For InCuW2O8 (P2), which strain along [001] under uniaxial stress brings the uniaxial stress to −3.4 GPa? We accept a result within 0.3 GPa. Calculations are done with PET-OMAD-S+D3(BJ), using UPET 0.3.1. Only -2, -1, +1 and +2 % can be used as settings.

Starting at +2 % gives 3.4 GPa. The value so far is too high. Since more stretching needs more tensile stress, the next setting is −1 %. It gives −1.7 GPa. Draw a straight line through the last two points. It hits the target near −2.0 %. The next run is at −2 % and gives −3.4 GPa. The result lies within the tolerance, so the search is over.